# Searching crystals that contain calcium for a wanted volume per atom

Using PBEsol in CP2K, we calculate the volume per atom of 13 crystals that contain calcium, one at a time, until we find one at 21.04 Å³ within 0.60 Å³.

For every candidate, the mean atomic mass is known in advance and listed below.

```
candidate                  mean atomic mass (u)
CaSe (rock salt)                           59.5
CaRu4Sb12 (Im-3)                          112.1
CaCl2 (Pnnm)                               37.0
CaTiO3 (cubic perovskite)                  27.2
Ba4CaO5 (I4/m)                             66.9
SrCa2AsBr3 (P4/mmm)                        68.9
CaAuBi (half-Heusler)                     148.7
CaPd2 (cubic Laves)                        84.3
CaTi2PbO6 (P4mm)                           43.9
SrCaTi2O6 (P4/mmm)                         31.9
CaNi2As2 (I4/mmm)                          61.5
CaAgGe (P-62m)                             73.5
CaSeO4 (I4_1/a)                            30.5
```

We can use what earlier results tell us about crystals that contain calcium. In these, the ones with a higher mean atomic mass mostly also have a larger volume per atom, and this steers the search. We begin with CaAuBi, which gives 27.35 Å³. We are too high, which points to a crystal with a lower mean atomic mass. With 112.1 u, CaRu4Sb12 fits, and it gives 24.52 Å³. Joining the last two results with a straight line points to a mean atomic mass of about 67.1 u. Among the remaining crystals, Ba4CaO5 is closest with 66.9 u. It yields 20.06 Å³. From a straight line through the previous two results, the target should sit at a mean atomic mass near 76.8 u. The best match left is CaAgGe, whose mean atomic mass is 73.5 u, and it gives 21.24 Å³. This is the crystal we were looking for.